The question was at which pressure the change in volume per atom of Cs3Sb2Cl9 (P321) comes to -23.2 %, within 0.6 %. We answered it with PBEsol calculations in GPAW 26.7.0. Calculations are available only at 2, 4, 6 and 8 GPa.

The initial run at 2 GPa resulted in -10.6 %. The search began at an extreme setting. That run gave a value above the target. All remaining candidates therefore lie on one side. The next run, at 4 GPa, gives -16.3 %. The last two runs define a straight line that meets the target at roughly 6.4 GPa. The nearest setting we could use was 6 GPa, and it gave -20.2 %. Drawing a straight line through the last two results gives about 7.5 GPa for the target. The closest setting available, 8 GPa, gave -23.2 %. This lies within the tolerance of the target value. No further runs are needed.